# SnSb (rock salt): the thickness of a film with (110) faces that gives a wanted mean nearest-neighbour distance

At which thickness of a film with (110) faces does the mean nearest-neighbour distance of SnSb (rock salt) reach 2.9392 Å, within 0.0030 Å? Calculations with MACE-MPA-0 in MACE answer this. The calculations are limited to 4.3, 8.6, 12.9 and 17.2 Å.

First result: 2.9590 Å, at 12.9 Å. That is too high, and one run does not show which way to go, so a second run follows at 17.2 Å. It gives 2.9779 Å. The last step went the wrong way, so the next run is at 8.6 Å, on the other side. It gives 2.9373 Å. The target, 2.9392 Å, is met within tolerance, and the search ends.

Every run, listed in the order it was made:

```json
[
  {"thickness (Å)": 12.9, "mean nearest-neighbour distance (Å)": 2.9590},
  {"thickness (Å)": 17.2, "mean nearest-neighbour distance (Å)": 2.9779},
  {"thickness (Å)": 8.6, "mean nearest-neighbour distance (Å)": 2.9373}
]
```